### Which of the crystals of space group P4mm comes closest to the wanted density

Which of 16 crystals of space group P4mm has a density of 7.50 g/cm³, within 0.30 g/cm³? To find out, we calculate the density for one candidate after another with MACE-MPA-0 in MACE.

We already have the mean atomic mass for all candidates, and it is listed here.

```
candidate,mean atomic mass (u)
LiSnH3,25.7
MgZnO2,30.4
Cu3Ag3Sn2,94.0
AlCoNiCu,52.0
NiPdGe2,77.6
MnFeCo3Pd3,75.9
LiTi2Ag,52.6
Ni3Ag3Sn2,92.1
ZrTiGe2O6,38.0
Mg2HfTiO6,37.1
NaLiFe2P2,33.9
TaAl3Rh2,78.0
TaVSi3Ge,64.8
NbCr2WN2,68.1
Fe2CoPt,91.4
ZnCo3Ni3Pd,65.6
```

The choice is guided by a pattern seen in earlier results for crystals of space group P4mm: a higher mean atomic mass mostly comes with a higher density.

1. The search begins with MgZnO2, at 5.08 g/cm³.
2. Below target. The next choice is AlCoNiCu, with a higher mean atomic mass of 52.0 u. Its result is 7.32 g/cm³.

This is the crystal we were looking for, so the search ends here, after two runs.